# Setting the density of Mo2B (I4/mcm) by varying the biaxial strain in the (001) plane

Which biaxial strain in the (001) plane gives Mo2B (I4/mcm) a density of 9.503 g/cm³, within 0.020 g/cm³? We address this with PBEsol calculations in GPAW 26.7.0. Calculations are available only at -2, -1, 0, +1 and +2 %.

At 0 %, the first calculation yields 9.410 g/cm³.
The current result is too low. It is known that stretching a crystal usually lowers its density. This points to −2 %, which yields 9.615 g/cm³.
A linear estimate places the target near −0.9 %. The closest available setting is −1 %. The run gives 9.513 g/cm³.
This is within the tolerance, so no further run is needed.

All runs are listed below in the order in which they were made.

```
strain (%),density (g/cm³)
0,9.410
-2,9.615
-1,9.513
```